**Finding the strain along [001] under uniaxial stress at which Ge5C3 (P-43m) reaches a target volume per atom**

For Ge5C3 (P-43m), which strain along [001] under uniaxial stress brings the volume per atom to 15.303 Å³, within 0.010 Å³? We calculate it with GFN1-xTB, using tblite. Any run has to use one of -2, -1, 0, +1 and +2 %. Settings in between are not available.

The first calculation is at +1 %, and it gives 15.370 Å³.

The current value is too high, and stretching a crystal usually gives it more volume. So the next run uses −1 %. The result is 15.251 Å³.

A linear estimate through the last two runs points to about −0.1 %. We run the nearest setting, 0 %, and obtain 15.309 Å³.

That is within the tolerance, so the search stops here.